### The density of states near the Fermi level of crystals of space group I4/mmm that contain nitrogen: finding a match to a target

Among 10 crystals of space group I4/mmm that contain nitrogen, one with a density of states near the Fermi level of 0.31 states/eV per atom, within 0.01 states/eV per atom, is sought. Candidates are calculated one at a time with PBE in VASP.

Known values of mean nearest-neighbour distance from earlier calculations:

```
candidate   mean nearest-neighbour distance (Å)
TiNb2N3                                  2.1489
ZrHf2Ti2N5                               2.1485
ZrNb2N3                                  2.1953
Hf3CN2                                   2.2678
Zr2HfTi2N5                               2.2027
Zr2Hf2NbN5                               2.2450
HfCr2CN2                                 2.0524
HfNb2N3                                  2.1879
ZrHf2Cr2N5                               2.0943
Hf2TiN3                                  2.1860
```

Earlier results for crystals of space group I4/mmm that contain nitrogen show that those with a larger mean nearest-neighbour distance mostly have lower values of density of states near the Fermi level. This guides the choice.

For Zr2HfTi2N5, the first candidate, the density of states near the Fermi level is 0.41 states/eV per atom.

The value is too high, so Hf3CN2 is tried next for its larger mean nearest-neighbour distance of 2.2678 Å. It gives 0.23 states/eV per atom.

A straight line through the last two results puts the target at a mean nearest-neighbour distance of about 2.2389 Å. Of the crystals left, Zr2Hf2NbN5 comes nearest (2.2450 Å), and it gives 0.31 states/eV per atom.

This crystal is the one looked for, found after three runs.